Using UPET 0.3.1 with PET-OMAD-S+D3(BJ), we determined which strain along [1-100] under uniaxial stress brings the volume per atom of Al2GaAs3 (P3m1) to 22.083 Å³, allowing a deviation of 0.020 Å³. Runs are available at -1.6, -0.8, 0, +0.8 and +1.6 % and at no other settings.

Starting at -1.6 %, we obtain 22.013 Å³. Given that stretching a crystal usually gives it more volume, and that the value found so far is too low, the search continues at -0.8 %. The result there is 22.094 Å³. This meets the target within the tolerance, and the search is therefore complete. Exactly 22.083 Å³ would be expected near -0.909 %, as estimated by interpolation between the runs.